Which of the crystals that contain barium has the wanted shear modulus

This entry looks for a shear modulus of 16.56 GPa, to within 4.00 GPa, among 12 crystals that contain barium, calculating one candidate at a time with PBEsol in VASP.

Earlier calculations already give the formation energy of every candidate, listed below.

```json
[
  {"candidate": "BaPb3Te4", "structure": "Pm-3m", "formation energy (eV/atom)": -0.684},
  {"candidate": "Ba2Se3S", "structure": "P1", "formation energy (eV/atom)": -1.421},
  {"candidate": "BaMgGe", "structure": "half-Heusler", "formation energy (eV/atom)": -0.356},
  {"candidate": "BaSrHfGeO6", "structure": "F-43m", "formation energy (eV/atom)": -2.953},
  {"candidate": "BaSrAsCl", "structure": "P4/mmm", "formation energy (eV/atom)": -1.650},
  {"candidate": "Ba2HfO4", "structure": "I4/mmm", "formation energy (eV/atom)": -3.294},
  {"candidate": "BaSrNF", "structure": "R3m", "formation energy (eV/atom)": -1.850},
  {"candidate": "Ba2SeSO6", "structure": "Pm", "formation energy (eV/atom)": -2.160},
  {"candidate": "BaSrHfSnO6", "structure": "P4_2/mmc", "formation energy (eV/atom)": -2.909},
  {"candidate": "Ba3Te2Se", "structure": "P-6m2", "formation energy (eV/atom)": -1.783},
  {"candidate": "BaW2O6", "structure": "P-31m", "formation energy (eV/atom)": -2.316},
  {"candidate": "Ba2ZrNbO6", "structure": "Fm-3m", "formation energy (eV/atom)": -3.173}
]
```

Within crystals that contain barium, earlier results mostly pair a higher formation energy with a lower shear modulus. The selection follows this. First candidate: BaW2O6, with a shear modulus of 21.89 GPa. The result lies above the target, so the search moves to a higher formation energy. BaSrNF, at -1.850 eV/atom, gives 23.60 GPa. The result for BaSrNF moved away from the target, against the rule of thumb, so formation energy is not all that counts. The search goes on. With the value too high, BaSrAsCl comes next for its higher formation energy of -1.650 eV/atom, and it gives 21.61 GPa. The two most recent results, joined by a straight line, point to a formation energy of roughly -1.142 eV/atom. Ba2Se3S, with -1.421 eV/atom, is the nearest remaining candidate, and its calculation gave 12.93 GPa. This is the crystal we were looking for, so the search stops here.